The goal is a minimum direct gap of 2.06 eV, within 0.06 eV. We test 12 crystals that contain gallium one by one, using PBE0 in PySCF 2.15.1. The crystal structures were relaxed with r2SCAN beforehand.

We already know the mean atomic mass of all candidates. The table shows it.

```
candidate,structure,mean atomic mass (u)
AlGaInP3,P3m1,50.74
Ga2SbAs,P-4m2,84.03
AlGaInN3,P3m1,42.26
GaInAs2,P3m1,83.60
AlGaInSb3,P3m1,96.13
AlGaCu2O4,P-3m1,35.97
Ga3InN4,P3m1,47.50
AlGaInAs3,P3m1,72.72
GaAgTe2,I-42d,108.20
Ga3AlAs4,P3m1,66.98
Ga3AsN4,P3m1,42.51
Ga4SbAsP2,P-42m,67.19
```

For crystals that contain gallium, mean atomic mass and minimum direct gap mostly move in opposite directions in earlier results. A higher mean atomic mass therefore suggests a smaller minimum direct gap.

First, AlGaInN3: the minimum direct gap is 2.63 eV. This is too high, so a crystal with a higher mean atomic mass is next: AlGaInP3, with 50.74 u. It gives 2.58 eV. Too high, so a crystal with a higher mean atomic mass is tried: Ga4SbAsP2, at 67.19 u, which gives 1.57 eV. Linear estimate: a mean atomic mass of about 59.21 u. Nearest remaining candidate: Ga3AlAs4, at 66.98 u. Result: 2.02 eV. Ga3AlAs4 gives 2.02 eV and so meets the target of 2.06 eV after four runs.